This search looks among 12 crystals of space group P4/mmm for a mean nearest-neighbour distance of 2.858 Å, within 0.030 Å, calculating one candidate at a time with PBE in VASP 6.6.1. Each candidate's mean atomic mass is known beforehand and shown in the table below.

```
candidate    mean atomic mass (u)
HfTi2PbS6                      67
Al3Ni2Rh                       50
Sr2NbPO6                       40
HfNiSi2                        73
Fe4CoNi2Pt                     74
YSn2Pb                        133
LaYSc2O6                       41
Na2ScTa2O8                     45
LiLaRu2O6                      44
NiAg                           83
Mg2Ge2Te3Se                    82
SrFeS2N                        44
```

Guiding the choice here is a trend from earlier results for crystals of space group P4/mmm, in which a higher mean atomic mass mostly comes with a larger mean nearest-neighbour distance.

The first candidate is Fe4CoNi2Pt, with a mean nearest-neighbour distance of 2.503 Å.

Too low. Next comes Mg2Ge2Te3Se, whose mean atomic mass is higher at 82 u, and it gives 2.875 Å.

With the target of 2.858 Å met within the tolerance, this crystal is the one that was looked for.